The aim is to find the share of Y replaced by Lu at which the density of Y2O3 (P-3m1) equals 5.677 g/cm³, within a tolerance of 0.200 g/cm³. The calculations use PBEsol in the unnamed code. The set of settings at which calculations were possible is limited to 0, 25, 50, 75 and 100 %.

The first calculation, at 100 %, gives 10.572 g/cm³. A value that is too high at an extreme setting leaves only one direction open. Accordingly, 50 % was examined next, and it gave 8.041 g/cm³. A straight line through the preceding two runs meets the target at approximately 3 %. Since 0 % is the nearest setting available, the calculation is made there, giving 5.659 g/cm³. This lies within the tolerance around the target of 5.677 g/cm³, and the search ends after three runs.

All of the calculations mentioned in the preceding paragraphs are summarised below in chronological order.

| share replaced (%) | density (g/cm³) |
|---|---|
| 100 | 10.572 |
| 50 | 8.041 |
| 0 | 5.659 |